**Matching a target elastic constant C11 among crystals of space group P-3m1**

The question is which of 8 crystals of space group P-3m1 has an elastic constant C11 of 69 GPa, to within 5 GPa. We answer it with PBEsol calculations in the unnamed plane-wave code, one candidate at a time.

The following table gives the mean nearest-neighbour distance of each candidate as obtained in earlier calculations.

| candidate | mean nearest-neighbour distance (Å) |
|---|---|
| MgCdTe2 | 2.980 |
| MgCdSe2 | 2.772 |
| CaMg2N2 | 2.208 |
| MgCdS2 | 2.648 |
| Pd3Si2 | 2.470 |
| CuAgSn2 | 2.669 |
| Ba3Zr2TiO9 | 2.196 |
| In3Cu2 | 2.712 |

In earlier results for crystals of space group P-3m1, the elastic constant C11 is mostly lower where the mean nearest-neighbour distance is larger. This guides which candidate we examine next.

The search begins with CaMg2N2, which yields 222 GPa.

Being above the target, this points to a crystal with a larger mean nearest-neighbour distance, and In3Cu2, at 2.712 Å, yields 100 GPa.

The straight line through the last two results meets the target at a mean nearest-neighbour distance of about 2.840 Å, so MgCdSe2, with 2.772 Å, comes next. It gives 100 GPa.

The value exceeds the target, and we choose MgCdTe2, whose mean nearest-neighbour distance is larger at 2.980 Å. It gives 72 GPa.

The result identifies this crystal as the one sought.